What pressure puts the minimum direct gap of CdSe (zinc blende) at 1.36 eV? Within 0.01 eV is good enough. We try settings one by one with HSE06 in PySCF 2.15.1. The structures weren't relaxed with the same method. That was done beforehand with PBEsol. The choices are 0, 1.5, 3 and 4.5 GPa. Those are the only settings we can run.

Let's begin at 0 GPa. We get 1.24 eV. The first run used the extreme setting. Its value came out too low. That leaves one direction. We try 3 GPa and get 1.36 eV. Close enough to 1.36 eV. We can stop.